Which crystal fits? A target longitudinal speed of sound among crystals of space group R-3m that contain oxygen

The task is to find a crystal among 14 crystals of space group R-3m that contain oxygen whose longitudinal speed of sound is 8.3 km/s. A deviation of 0.1 km/s is allowed. We calculate one candidate after another with rigid-ion Morse in LAMMPS. Each candidate comes with a known mean atomic mass. Here are the values.

```
candidate   mean atomic mass (u)
MgZn4O5                    36.58
Ti2Mn3NiO8                 31.95
CaZn3O4                    37.53
Zr4GeO10                   39.83
LiAlO2                     16.48
Mg3ZnGe2O8                 29.40
MgZn3Ge2O8                 35.26
Mg3ZnSi2O8                 23.03
Zn2Ni3O5                   38.68
Mg3ZnSn2O8                 35.98
Mg3ZnO4                    25.29
LiScO2                     20.97
MgZn3Sn2O8                 41.85
Mn3Co2O5                   36.27
```

Among crystals of space group R-3m that contain oxygen, a higher mean atomic mass mostly goes with a lower longitudinal speed of sound. This is known from earlier results. It guides the choice of candidates.

The first candidate is Mg3ZnSn2O8. Its longitudinal speed of sound comes out as 6.5 km/s.

The result is below the target. The next candidate should have a lower mean atomic mass. We take Mg3ZnSi2O8, whose mean atomic mass is 23.03 u. It gives 9.0 km/s.

A linear estimate from the last two results points to a mean atomic mass near 26.66 u. The closest remaining candidate is Mg3ZnO4 (25.29 u). The result is 8.4 km/s.

This is the crystal we were looking for. The search stops here.